### Band gap of crystals that contain silver: locating a target value

Which of the 10 crystals that contain silver has a band gap of 0.7 eV, within 0.1 eV, is found by calculating candidates in turn with r2SCAN in VASP.

The following table lists the mean nearest-neighbour distance of each candidate, known from earlier calculations.

| candidate | structure | mean nearest-neighbour distance (Å) |
|---|---|---|
| In2Ag2TeS3 | C2 | 2.54 |
| Al2CuAg | Pmm2 | 2.66 |
| Ag6AuPd | P4/mmm | 2.87 |
| Ag4Bi | Ccce | 2.85 |
| Zn2GaAgSe4 | I-42m | 2.45 |
| LaAlAg2O4 | C2/m | 2.02 |
| Ag2SnBr4Cl2 | I4/mmm | 2.71 |
| AgSbTe2 | P4_2/mmc | 2.97 |
| AlAgO2 | P6_3/mmc | 1.96 |
| CuAgAu2Sn2 | Cmcm | 2.73 |

For crystals that contain silver, earlier results indicate that the band gap is mostly smaller where the mean nearest-neighbour distance is larger. The choice of candidates follows this trend. For AlAgO2, the first candidate, the calculated band gap is 1.9 eV. The last result is too high, so the next candidate has a larger mean nearest-neighbour distance: In2Ag2TeS3, with 2.54 Å. It gives 0.7 eV. This is the crystal that was looked for. The search took two runs.